The aim is to find the strain along [1-100] under uniaxial stress at which the mean nearest-neighbour distance of MgHgSe2 (P3m1) reaches 2.6224 Å, to within 0.0005 Å. This is answered with PW91 calculations in GPAW. Only the settings -2.25, -1.5, -0.75 and 0 % are available for these runs.

The search begins at -0.75 %, where the value is 2.6297 Å.

It is known that stretching a crystal usually moves its atoms apart. With the present value too high, the search therefore moves to -1.5 %, which returns 2.6260 Å.

On a linear estimate from the two most recent runs, the target lies near -2.23 %. A run at -2.25 %, the nearest available setting, gives 2.6226 Å.

The target is reached to within tolerance, and the search ends.